We look for the biaxial strain in the (001) plane at which ZrHf3O8 (Pmm2) has a strain normal to the plane of 0.8 %, within 0.1 %, using PET-OMat-S calculations in UPET 0.3.1. Calculations are available only at the following settings: -1.6, -0.8, +0.8 and +1.6 %.

The first run, at -0.8 %, gives 0.3 %.

So far the result is too low. It is known that a crystal that is stretched in a plane usually gets thinner across it. The search therefore continues with -1.6 % and obtains 0.7 %. With this value inside the tolerance, no further runs are needed.